The film height of V2TeSe3 (single layer) is to be brought to 3.394 Å (tolerance 0.006 Å) by varying the biaxial strain in its plane. Each run uses PBE in GPAW. Available settings for the runs: -2.4, -1.2, 0, +1.2 and +2.4 %. No other values can be run.

Initial setting 0 %. Result: 3.439 Å. Too high. One run does not show which way to go, so a second run at +1.2 %: 3.416 Å. A linear estimate gives about +2.3 %. Run at +2.4 %, nearest possible: 3.395 Å. That meets the target 3.394 Å within tolerance. Search stopped after three runs.

For reference, the full sequence of runs is tabulated below.

```
strain (%)  height (Å)
0                3.439
1.2              3.416
2.4              3.395
```